**Finding the share of P replaced by As that gave AlB2SbP2 (P3m1) a set lattice parameter a**

Aim of this series: the share of P replaced by As giving AlB2SbP2 (P3m1) a lattice parameter a of 6.27 Å within 0.01 Å, found from runs with HSE06 in the unnamed code. Settings available for the runs: 0, 25, 50, 75 and 100 %. Nothing in between could be run.

The first run, at 100 %, gave 6.39 Å. The result of the first run, made at an end of the range of settings, was too high. That left only the settings on one side. 75 % was tried next and gave 6.35 Å. A linear estimate placed the target at about 25 %. The run was made at 25 % instead, as the nearest possible setting, and gave 6.27 Å. The search ended here, since the result was inside the tolerance. Total: three runs.

The table below records every run, in the order in which it was carried out.

| share replaced (%) | a (Å) |
|---|---|
| 100 | 6.39 |
| 75 | 6.35 |
| 25 | 6.27 |